Finding a crystal with a chosen band gap among crystals of space group P-6

Target: band gap of 3.70 eV ± 0.10 eV among 8 crystals of space group P-6. Candidates are calculated one by one with PBEsol in ABINIT 10.8.3.

Earlier calculations give the volume per atom of each candidate:

| candidate | volume per atom (Å³) |
|---|---|
| TaWMoP3 | 14.6 |
| TaVMoP3 | 14.2 |
| Si3Sn3N8 | 13.1 |
| Na3Sc3Ga2N6 | 13.1 |
| Hf3Si3N8 | 13.4 |
| LuYH6O6 | 8.2 |
| TaNbMoP3 | 15.1 |
| LaYH6O6 | 9.1 |

For crystals of space group P-6, earlier results link volume per atom and band gap: where the volume per atom is larger, the band gap is mostly smaller. This sets the order of the search. The first candidate is TaWMoP3. Its band gap comes out as 0.00 eV. To bring the value up, LuYH6O6 is chosen for its smaller volume per atom (8.2 Å³). Result: 3.78 eV. This crystal is the one that was looked for, and the search ends.